Which of 13 single layers reaches a work function of 5.89 eV, within 0.04 eV? We compute candidates one by one using r2SCAN in the unnamed code.

Earlier calculations give the mean nearest-neighbour distance for each candidate, listed in the table below.

| candidate | mean nearest-neighbour distance (Å) |
|---|---|
| TaNbW2S8 | 2.4243 |
| TiSeS | 2.4636 |
| ZrTaSe4 | 2.6202 |
| VWS4 | 2.3655 |
| VWSe4 | 2.5065 |
| HfTaSe3S | 2.5511 |
| Ta2W2MoS10 | 2.4181 |
| VWTe4 | 2.7153 |
| Zr4Te3SeS4 | 2.6612 |
| CuI2 | 2.5466 |
| ZrTiTe2Se2 | 2.6633 |
| TaMoS4 | 2.4289 |
| ZrSnTe4 | 2.9222 |

For single layers, earlier results link a larger mean nearest-neighbour distance to a smaller work function in most cases. That guides which candidate comes next.

First candidate: ZrTaSe4. Its work function comes out at 4.96 eV. The result lies below the target. Next is VWS4, whose mean nearest-neighbour distance is smaller (2.3655 Å), and it yields 6.00 eV. We fit a straight line to the last two results and find a mean nearest-neighbour distance of about 2.3924 Å. Among the rest, Ta2W2MoS10 (2.4181 Å) is nearest. It gives 5.91 eV. That settles it. This crystal is the one sought, found after three runs.